Which of 13 crystals that contain tungsten has a density of states near the Fermi level within 0.010 states/eV per atom of 0.448 states/eV per atom? Candidates are calculated one by one with MS2 in VASP. Geometries come from a prior relaxation with PBEsol.

Each candidate's mean atomic mass is known beforehand and is given in the table below.

```
candidate      mean atomic mass (u)
ZrWN2 (P-6m2)                 75.77
AgW (Cmme)                   145.86
TaW3CN3 (Cm)                  98.31
WP2 (C2/m)                    81.93
WO2 (rutile)                  71.95
NbW3CN3 (Cm)                  87.31
HfWCN (R3m)                   97.09
ZrWC (Ima2)                   95.69
NbW2Mo (Cmm2)                139.13
ZrWGe (Ima2)                 115.90
WMoN3F3 (Cm)                  47.35
MnWSeS (P3m1)                 87.45
WMoSi3Ge (Cm)                 72.78
```

To steer the search, the trend from earlier results for crystals that contain tungsten is used. Where the mean atomic mass is higher, the density of states near the Fermi level is mostly higher as well.

1. The first calculation, for WO2, yields a density of states near the Fermi level of 0.289 states/eV per atom.
2. The result is too low, so the next candidate has a higher mean atomic mass: TaW3CN3, at 98.31 u. It gives 0.489 states/eV per atom.
3. Joining the two most recent results by a straight line indicates a mean atomic mass of about 92.91 u. Among those left, ZrWC (95.69 u) lies nearest and gives 0.444 states/eV per atom.

This is within the tolerance. The search ends after three runs with this crystal.